**A survey of crystals of space group Pmm2 for a chosen Fermi velocity**

Which of 9 crystals of space group Pmm2 has a Fermi velocity of 3.253 ×10⁵ m/s, within 0.100 ×10⁵ m/s? The Fermi velocity is determined for one candidate at a time with SIESTA 5.4.2 using LDA. All crystals were first relaxed at the r2SCAN level, and these structures were then used throughout. For all candidates the mean atomic mass is available in advance, as the following table shows.

| candidate | mean atomic mass (u) |
|---|---|
| NiIrSiGe | 88 |
| TiNbN2 | 42 |
| PtIrW2 | 189 |
| CoNiSiGe | 55 |
| NiPdSi2 | 55 |
| HfNbN2 | 75 |
| Cu2AgPt | 108 |
| WMoN2 | 77 |
| AlGaBiN | 80 |

Among crystals of space group Pmm2, earlier results indicate that a higher mean atomic mass mostly goes together with a higher Fermi velocity, which served as a guide in selecting the next candidate.

The search starts with TiNbN2, for which the calculation gives 2.820 ×10⁵ m/s.

As the result falls short of the target, the search turns to a crystal with a higher mean atomic mass, namely CoNiSiGe (55 u), and obtains 3.252 ×10⁵ m/s.

This crystal is therefore the one that was sought, and the search ended there.